We look among 11 crystals of space group P3m1 for one with an effective electron mass of 0.15 mₑ, within 0.02 mₑ. The effective electron mass is calculated for one candidate at a time, with PBE in CP2K 2026.2. The crystal structures were relaxed with PBEsol beforehand. Known values of minimum direct gap from earlier calculations:

| candidate | minimum direct gap (eV) |
|---|---|
| GeSiC2 | 3.6 |
| Si4GeC5 | 3.1 |
| Al3GaB2N6 | 3.6 |
| Y6AlGaN8 | 1.2 |
| Y3ScO6 | 4.2 |
| Al4GaInAs6 | 0.7 |
| Zn3CdS4 | 1.6 |
| Al7GaN8 | 3.5 |
| Sc4AlGaAs6 | 0.9 |
| Mg3ZnO4 | 2.1 |
| Si2GeSnO8 | 2.4 |

This trend holds for crystals of space group P3m1 in earlier results: a larger minimum direct gap mostly means a larger effective electron mass. It guides the next choice. First, Y3ScO6: the effective electron mass is 1.22 mₑ. Too high, so a crystal with a smaller minimum direct gap is tried: Al4GaInAs6, at 0.7 eV, which gives 0.08 mₑ. A straight line through the last two results puts the target at a minimum direct gap of about 0.9 eV. Of the remaining candidates, Sc4AlGaAs6 comes nearest, at 0.9 eV. It gives 0.13 mₑ. The result is close enough to 0.15 mₑ, so this is the crystal looked for.